Calculations with EAM in LAMMPS were used to find the strain along [001] under uniaxial stress at which AgMo5 (P2/m) has a transverse strain of 0.312 %, within 0.060 %. Only the settings -2, -1, +1 and +2 % can be computed.

The initial run at +2 % resulted in -0.564 %.

So far the result is too low. It is known that a crystal that is stretched in one direction usually shrinks across it. The search therefore moves to -1 %. There the value is 0.290 %. This lies within the tolerance of the target value. No further runs are needed.